The target is a minimum direct gap of 4.99 eV for GeC3O8 (C2), with an accepted deviation of 0.01 eV. The required biaxial strain in the (001) plane is found from a series of r2SCAN calculations in VASP. Runs are possible at the following settings only: 0, +1.5, +3 and +4.5 %.

At +4.5 %, a value of 4.95 eV is obtained in the first run. The first run was made at the extreme setting of the range, and the value obtained there was too low. Only settings on one side remain, so +3 % is run next. It gives 5.01 eV. The search is closed without a setting that meets the tolerance. For +3 % and +4.5 %, neighbouring settings, the results enclose the target of 4.99 eV, but both miss it by more than allowed. +3 % gives the closer result, 5.01 eV. From a linear fit through the two results, about +3.5 % is estimated for the target.